**Finding the share of Al replaced by Ge that gives Zn2Al5 (C2/m) the wanted lattice parameter a**

I ran PET-OMAD-S in UPET to find the share of Al replaced by Ge at which Zn2Al5 (C2/m) reaches a lattice parameter a of 9.34 Å. The tolerance was 0.01 Å. At the moment the only settings I can compute are 0, 4, 6.67 and 10 %.

I started at 10 %. That gives 9.37 Å. Since the first run already used a setting at the end of the range, there was nowhere to go but back. Its value had been too high. I moved to 4 %. That run gives 9.31 Å.

Drawing a straight line through the last two points puts the target near 7.0 %. The nearest setting I can use is 6.67 %. It gives 9.34 Å. This one is within the tolerance. The search is finished.